Which share of B replaced by P puts the lattice parameter c of WB (I4_1/amd) at 16.965 Å, allowing 0.004 Å either way? Runs with PBE in CP2K 2026.2 provide the answer. Runs were possible at a fixed set of values, namely 0, 6.25, 12.5 and 25 %.

The first run, at 12.5 %, gives 16.975 Å.

That is too high. A single run does not show which way to go, so a second run follows at 25 %. It gives 19.821 Å.

Wrong direction, then. The search switches to the other side, at 6.25 %, which yields 16.964 Å.

That counts as a match for 16.965 Å. The search stops after three runs.

For reference, the following table collects each run from the text in its original order.

| share replaced (%) | c (Å) |
|---|---|
| 12.5 | 16.975 |
| 25 | 19.821 |
| 6.25 | 16.964 |